**Tuning the volume per atom of SiGe2Sn (R3m) by biaxial strain in the (10-10) plane**

The target was a volume per atom of 25.2 Å³ for SiGe2Sn (R3m), with a tolerance of 0.1 Å³, and the setting to find was the biaxial strain in the (10-10) plane. All runs used PBEsol in GPAW. The calculations could only be run at -1, 0, +1 and +2 %.

I started at 0 %, which gave 24.8 Å³. Since stretching a crystal usually gives it more volume and the current value was too low, the next run went to +1 %. That run gave 25.2 Å³. The result was within the tolerance, which ended the search after two runs.